The target is an in-plane stress of 5.539 GPa for SiSn3C2 (P3m1), with a tolerance of 0.600 GPa, and the setting to be varied is the biaxial strain in the (0001) plane. The calculations are done with r2SCAN+rVV10 in the unnamed plane-wave code. It should be kept in mind that the runs are restricted to the settings -2.4, -1.2, +1.2 and +2.4 %.

At +1.2 %, the first run gives a value of 2.777 GPa. So far the value is too low. Since more stretching needs more tensile stress, the next setting should lie on the side that corrects this, and +2.4 % was chosen. It gave 5.207 GPa. This is close enough to the target to end the search, which took two runs in total.